For RbPbI2Br (P4/mmm), the question is which pressure gives a minimum direct gap of 1.155 eV, with a tolerance of 0.030 eV. The runs use PBE in VASP. Calculations are available only at 0, 1, 2 and 3 GPa.

The search begins at 1 GPa, which gives 1.306 eV. The value is too high, and a single run does not tell which direction to take, so a second run follows at 0 GPa, giving 1.486 eV.

A linear estimate from the two latest runs gives about 1.8 GPa. Running at 2 GPa, the closest available setting, yields 1.140 eV. The result is within the tolerance, and with that the search is complete after three runs.